The goal is a maximum zone-centre phonon frequency without LO shift of 52 cm⁻¹ for PbSe (rock salt), within 3 cm⁻¹, by adjusting the pressure. The runs below were done with PBE in Quantum ESPRESSO. Only the following settings can be run: 0, 2, 4, 6 and 8 GPa.

I started at 0 GPa, which gives 31 cm⁻¹.

The first run used a setting at one end of the range, and its value came out too low. That leaves only the settings on one side, so the next run uses 2 GPa. It gives 53 cm⁻¹. That counts as a match for the target, and the search is finished after two runs.